For SiGe3O8 (C2/m), we vary the strain along [100] under uniaxial stress until the band gap matches 4.440 eV within 0.009 eV. All runs use GLLB-SC in GPAW. We relax all crystal structures with PBEsol before these calculations. The available settings are limited to -2.4, -1.6, -0.8 and 0 %.

The search begins at -0.8 %, which gives 4.415 eV. Since one run alone does not reveal the direction and the value is too low, we try 0 % next and obtain 4.378 eV. From a straight line through the two most recent runs, the target lies at roughly -1.34 %. At -1.6 %, the closest available setting, we find 4.459 eV. None of the available settings gives a result within the tolerance. The results for the neighbours -1.6 % and -0.8 % enclose the target of 4.440 eV, and -1.6 % lies nearest with 4.459 eV. Interpolating linearly between them gives roughly -1.25 % for the target.